Finding the share of Mo replaced by Ti that gives Mo (bcc) the volume per atom I want

To find the share of Mo replaced by Ti at which Mo (bcc) has a volume per atom of 16.0 Å³ (within 0.1 Å³), I ran a series of EAM calculations with LAMMPS. We can run the calculation at 0, 25, 50, 75 and 100 % and at no other setting.

Starting at 50 %, the calculation yields 16.4 Å³.

That is too high, and since a single run does not show which way to go, a second run was made at 0 %, giving 15.6 Å³.

A linear estimate from the last two results points to roughly 25 %. Running at 25 %, the nearest setting to that, gives 16.0 Å³.

That is within the tolerance of the target, so the search stops here.